At what biaxial strain in the (0001) plane does the volume per atom of ZnO (wurtzite) reach 11.972 Å³, to within 0.030 Å³? We answer this with calculations using PBEsol in Quantum ESPRESSO. Calculations are possible at -3, -1.5, 0, +1.5 and +3 %, but not at any setting in between.

At 0 %, the first calculation gives 11.791 Å³.

At this stage the value is too low. We know that stretching a crystal usually gives it more volume, so we move to +1.5 % and obtain 11.955 Å³. This result is close enough to the target, so no further runs are needed.